This search finds the biaxial strain in the (100) plane for which Ba2ZrNbO6 (P4/mmm) reaches a mean nearest-neighbour distance of 2.192 Å, with a tolerance of 0.002 Å. Runs use PET-OMAD-S in UPET. The available settings are limited to -2.4, -1.6, -0.8 and 0 %. No other values can be run.

The first run, at 0 %, gives 2.217 Å. The current value is too high, and stretching a crystal usually moves its atoms apart. The search therefore moves to −1.6 %. The result there is 2.193 Å. With this result inside the tolerance, the search ends. It took two runs.